**Adjusting the share of Ba replaced by Sr to obtain a target volume per atom for BaTiO3 (R3m)**

We searched for the share of Ba replaced by Sr that brought the volume per atom of BaTiO3 (R3m) to 12.37 Å³, within 0.05 Å³, using MACE-MPA-0 calculations performed with MACE. The grid of settings comprised 0, 33.3, 66.7 and 100 % only.

The initial setting was 66.7 %, giving 12.73 Å³.

As the first result lay above the target and its dependence on the setting was not yet known, the next run was made at 0 %. This gave 13.48 Å³.

A straight line through the last two runs reached the target at about 99 %. The nearest available setting was 100 %, which gave 12.38 Å³.

The value was within the tolerance, and the search was complete after three runs.